Take WMoSiN (Pmm2). We change its strain along [010] under uniaxial stress until the volume per atom is 12.78 Å³, within 0.01 Å³. The calculations are PBEsol, done in GPAW. The catch is that runs exist for 0, +1, +2 and +3 % and for nothing in between.

Start with 0 %. The value comes out at 12.61 Å³.

The value came out too low. What we know is that stretching a crystal usually gives it more volume. So +1 % is the sensible next step. It gives 12.66 Å³.

The last two runs define a straight line. That line reaches the target around +3.4 %. So we go to +3 %, which gives 12.78 Å³.

That is close enough to the target. The search took three runs.